The task is to find the biaxial strain in the (010) plane that brings the band gap of Al3In3As4P2 (Cm) to 0.61 eV within 0.02 eV. I use PBEsol in VASP 6.6.1 for each run. Runs are only possible at -0.8, 0, +0.8 and +1.6 %.

Starting at 0 %, I get 0.88 eV. This is too high, and one run does not tell me which way to go, so I try +1.6 %. It gives 0.60 eV. This satisfies the tolerance, so no further run is needed. Interpolating between the runs, I would expect exactly 0.61 eV at about +1.543 %.